We look for the pressure that gives ScB2 (P6/mmm) an elastic constant C11 of 490.49 GPa, within 7.00 GPa, using PET-OMAD-S calculations in UPET 0.3.1. For this exercise, the available settings are limited to 0, 5, 10, 15 and 20 GPa.

At 20 GPa, the first run gives 604.22 GPa. Since the starting setting was an extreme one and its result came out too high, the search can only move in one direction. Trying 15 GPa gives 567.93 GPa.

Next, a linear estimate from the last two runs gives about 4.3 GPa, so the run is made at 5 GPa. It gives 494.55 GPa. Since this is within the tolerance, no further runs are needed. In total the search took three runs.

Below, each run appears in the order it was made.

| pressure (GPa) | C11 (GPa) |
|---|---|
| 20 | 604.22 |
| 15 | 567.93 |
| 5 | 494.55 |